I searched 13 gallium-doped crystals that contain germanium for a change in volume per atom of 0.73 %, allowing 0.05 % either way, calculating one candidate at a time with PBE in VASP 6.6.1. The table below lists the distance to the site's neighbours of each candidate, taken from earlier calculations.

| candidate | crystal structure | defect | mean distance to neighbours (Å) |
|---|---|---|---|
| Mg2SiGeN4 | Pc | Ga-doped, cell of 32 atoms | 1.9490 |
| Pt4SiGe | C2/m | Ga-doped, cell of 24 atoms | 2.5593 |
| Ge3N4 | I-43d | Ga-doped, cell of 28 atoms | 1.9275 |
| Zn2GeSnO6 | R3 | Ga-doped, cell of 40 atoms | 2.0196 |
| SiGe3O8 | Pmmm | Ga-doped, cell of 36 atoms | 1.9444 |
| Si5Ge | Imm2 | Ga-doped, cell of 30 atoms | 2.4282 |
| Si3Ge | R3m | Ga-doped, cell of 28 atoms | 2.4070 |
| WMoSi3Ge | P4mm | Ga-doped, cell of 24 atoms | 2.6884 |
| Be2SiGeAs4 | I-4 | Ga-doped, cell of 40 atoms | 2.4588 |
| HfGeO4 | P6_3mc | Ga-doped, cell of 36 atoms | 1.8359 |
| Si7Ge3 | R3m | Ga-doped, cell of 30 atoms | 2.4332 |
| BaAlGe | P-6m2 | Ga-doped, +2.25% biaxial strain in the (0001) plane, cell of 24 atoms | 2.6000 |
| SiGeSnN4 | Imma | Ga-doped, cell of 28 atoms | 2.0773 |

I chose candidates using a trend from earlier results for gallium-doped crystals that contain germanium. Within this group, a larger distance to the site's neighbours is mostly accompanied by a smaller change in volume per atom. For the first candidate, Ga-doped Si3Ge, I obtained 0.13 %. That is too low, so I moved to a crystal with a smaller distance to the site's neighbours: Ga-doped Zn2GeSnO6, at 2.0196 Å. It gave 0.72 %. With this result within the tolerance, the search is over after two runs, and this is the crystal I was after.